Picking a crystal with a given minimum direct gap from crystals that contain tin

The question here is which of 12 crystals that contain tin has a minimum direct gap of 0.990 eV, within 0.100 eV. We calculate the minimum direct gap for one candidate at a time with PBE in GPAW.

From previous calculations, we already know the formation energy of every candidate. They are listed below.

```
candidate    structure  formation energy (eV/atom)
WSnO5           Pmn2_1                       -1.78
GeSnSb4Se8          Cm                       -0.22
BaSn2PbO6         Pmm2                       -1.76
Ca2HfSnO6         I4/m                       -2.73
CsRbSn2Cl6      P4/mmm                       -1.46
Ca2ZrSnO6         I4/m                       -2.72
Sn3CO8            P3m1                       -0.96
SiGeSn2O8         Immm                       -1.77
Cd3SnSe2S2        P3m1                       -0.52
CsRbSnBr6        F-43m                       -1.34
CaHgSnSe3          P-6                       -0.59
Cs2Sn2I3Cl3       Pmmm                       -1.26
```

The choice is guided by a trend seen in earlier results for crystals that contain tin: the ones with a higher formation energy mostly have a smaller minimum direct gap.

First up is WSnO5, with a minimum direct gap of 1.257 eV. The result is above the target, so we move to a higher formation energy and try BaSn2PbO6, at -1.76 eV/atom. It gives 1.352 eV. BaSn2PbO6 does not follow the rule of thumb: its result moved away from the target. So the formation energy is not everything, and we continue. To bring the value down, we choose a crystal with a higher formation energy, namely CsRbSn2Cl6 (-1.46 eV/atom). The result is 0.990 eV. The result falls inside the tolerance, so this crystal is the one we were after.